**Worked example: the pressure at which VAlO4 (P-42_1m) reaches a given change in volume per atom**

At what pressure does the change in volume per atom of VAlO4 (P-42_1m) reach -4.137 %, to within 0.300 %? We answer this with calculations using PBEsol in VASP. The settings at which a run can be made are 4, 8, 12 and 16 GPa, and none besides.

A first calculation at 16 GPa yields -7.811 %. With the first run made at a limit of the range and its value too low, settings on only one side are left for consideration. 8 GPa is selected next. The result is -4.343 %. This lies within the tolerance, so we are finished after two runs.